We search 11 crystals that contain nitrogen for a density of 5.750 g/cm³. The tolerance is 0.400 g/cm³. Candidates are calculated one after the other with optPBE-vdW in VASP. The table lists the mean atomic mass of each candidate, which is already known.

| candidate | structure | mean atomic mass (u) |
|---|---|---|
| AlN | P4_2/mnm | 20.49 |
| CdGeN2 | R-3m | 53.26 |
| ScAlN2 | Cmmm | 24.99 |
| Au2C2SN2O | Pm | 61.75 |
| CsCd4AsN2 | P4/mmm | 85.69 |
| Ta2N | P-31m | 125.30 |
| Te3C4N5 | P-1 | 41.74 |
| ZrW2MoN2 | Amm2 | 97.14 |
| La2PN | P4/nmm | 80.70 |
| La2BiN | P4/nmm | 125.20 |
| TiTa3N2 | P3m1 | 103.12 |

For crystals that contain nitrogen, mean atomic mass and density mostly rise together in earlier results. A higher mean atomic mass therefore suggests a higher density.

We start with ZrW2MoN2. It gives 11.945 g/cm³. Since the value is too high, we try Te3C4N5. Its mean atomic mass of 41.74 u is lower. The result is 3.995 g/cm³. Linear estimate: a mean atomic mass of about 53.97 u. Nearest remaining candidate: CdGeN2, at 53.26 u. Result: 5.189 g/cm³. A linear estimate from the last two results points to a mean atomic mass near 58.67 u. The closest remaining candidate is Au2C2SN2O (61.75 u). Its result is 5.338 g/cm³. A straight line gives about 85.23 u for the mean atomic mass. Among the remaining crystals, CsCd4AsN2 (85.69 u) is nearest. The result is 6.070 g/cm³. It meets the target within the tolerance. The search ends after five runs.